Which pressure gives ZrTiSe4 (P-4m2) a mean nearest-neighbour distance of 2.600 Å, within 0.001 Å, is determined here by calculations with PBEsol in Quantum ESPRESSO 7.5. Runs could be performed at 0, 1, 2 and 3 GPa and at no other settings.

Starting at 0 GPa, the value obtained is 2.613 Å.

The value so far was too high. Since pressure usually brings the atoms closer together, the next run moved to 1 GPa, which gave 2.606 Å.

Drawing a straight line through the last two results puts the target near 1.9 GPa, so the next run is at 2 GPa, the closest setting available. It gives 2.600 Å.

Since this is within the tolerance of the target value, the search was complete after three runs.